The task was to set the pressure so that FeCo2Ni3 (C2/m) had a mean nearest-neighbour distance of 2.381 Å, within 0.004 Å. Calculations with PET-OMat-S in UPET answered it. The answer had to come from runs at 0, 5, 10 and 20 GPa. Those were the only settings allowed.

We started at 0 GPa. The result was 2.458 Å.

The current value was too high. The next step followed from the fact that pressure usually brings the atoms closer together. We chose 10 GPa. It gave 2.413 Å.

We drew a straight line through the last two results. It hit the target near 17.1 GPa. We ran the closest setting, 20 GPa, and got 2.384 Å.

This was within the tolerance. The search stopped.